The aim was to find which of 15 films with (11-20) faces that contain sulfur has an ionisation energy of 5.1 eV, within 0.1 eV. Candidates were calculated one after another using PBEsol in the unnamed code. For each candidate, the mean nearest-neighbour distance has been calculated previously. The values are collected below.

| candidate | crystal structure | film | mean nearest-neighbour distance (Å) |
|---|---|---|---|
| MgZn2CdS4(11-20) | P3m1 | 5.9 Å | 2.31 |
| AlAgS2(11-20) | P3m1 | 8.7 Å | 2.32 |
| Ge3TeSeS(11-20) | P3m1 | 7.9 Å | 2.54 |
| ZnBeS2(11-20) | R3m | 5.4 Å | 2.10 |
| La2MgHfSO5(11-20) | – | 11 Å, S at the surface | 2.13 |
| InCdSbS(11-20) | R3m | 6.6 Å | 2.58 |
| Be2CdHgS4(11-20) | P3m1 | 7.5 Å | 2.20 |
| ZnS(11-20) | P6_3mc | 3.8 Å | 2.23 |
| Zn2BeSe2S(11-20) | P3m1 | 9.5 Å | 2.24 |
| KBiS2(11-20) | R-3m | 8.2 Å | 2.71 |
| ZnCdSeS(11-20) | R3m | 4.0 Å | 2.37 |
| Cd4As2S(11-20) | P3m1 | 8.9 Å | 2.50 |
| Zn5Se2S3(11-20) | R3m | 7.7 Å | 2.29 |
| Mg4Se3S(11-20) | P-6m2 | 11.1 Å | 2.53 |
| In2S3(11-20) | R-3c | 6.6 Å | 2.50 |

Earlier results for films with (11-20) faces that contain sulfur show that those with a larger mean nearest-neighbour distance mostly have a lower ionisation energy. This trend guides the choice of candidates.

The first calculation, for MgZn2CdS4(11-20), gave 6.1 eV. The last result exceeded the target. We therefore moved to a larger mean nearest-neighbour distance and calculated InCdSbS(11-20) (2.58 Å), obtaining 5.1 eV. It is therefore the crystal that was looked for. The search required two runs.